Goal: find the thickness of a film with (110) faces at which the minimum direct gap of RbAu (CsCl type) is 1.287 eV, give or take 0.020 eV. The calculations are done with RPBE in Quantum ESPRESSO 7.5. Before these calculations, all structures were relaxed with PBE. Only a fixed set of settings is available for runs, namely 8.9, 11.9, 14.8 and 17.8 Å.

The first result, at 17.8 Å, is 0.862 eV. The first run already used the setting at one end of the range, and the result came out too low. That leaves only the settings on one side, so the next run uses 14.8 Å, which gives 0.953 eV.

The last step went the right way but not far enough, so we go further, to 11.9 Å. It gives 1.071 eV. Going further in the same direction, the run at 8.9 Å gives 1.291 eV. The target of 1.287 eV is met within the tolerance, and the search ends here.